For Ru (hcp), the biaxial strain in the (0001) plane is sought at which the basal-plane Drude plasma energy equals 9.258 eV within a tolerance of 0.040 eV. The calculations are done with PBEsol in VASP 6.6.1. A run may be performed at each of the settings -3, -2, -1 and 0 %, but at no other setting.

Starting at 0 %, the calculation gives 8.542 eV. The first run, at the extreme setting, gave a value that was too low, which leaves only one direction open. The run at −1 % comes next and yields 8.788 eV.

Drawing a straight line through the last two points puts the target near −2.9 %. The next run is therefore made at −3 %, the nearest available setting, and gives 9.250 eV. The target is thus met within the tolerance, and the search concludes after three runs.